Si3Ge3N8 (P-6): finding the biaxial strain in the (0001) plane that gives the wanted minimum direct gap

The task: find the biaxial strain in the (0001) plane at which Si3Ge3N8 (P-6) has a minimum direct gap of 2.76 eV, within 0.04 eV. We use PBE in the unnamed code for each run. Pick from -2, -1, 0, +1 and +2 %. Those are the only settings we can run.

First run: at −1 %, we get 3.16 eV. That is too high. One run does not tell us which way to go, so we try a second setting, 0 %. It gives 2.97 eV. A straight line through the last two runs reaches the target at about +1.1 %. The nearest available setting is +1 %. It gives 2.74 eV. The search ends here, after three runs, since this result meets the target within the tolerance.